Using PBE+D3(BJ) in VASP, we search for the biaxial strain in the (0001) plane at which the minimum direct gap of CdH2O2 (P-3m1) equals 1.98 eV within 0.01 eV. In this exercise, calculations are limited to -1, 0, +1 and +2 %.

Starting at 0 %, we obtain 2.04 eV. This value is above the target. With only one point, the direction is not yet clear, so we try +2 % next and get 1.98 eV. That meets the target of 1.98 eV within the tolerance, and the search ends.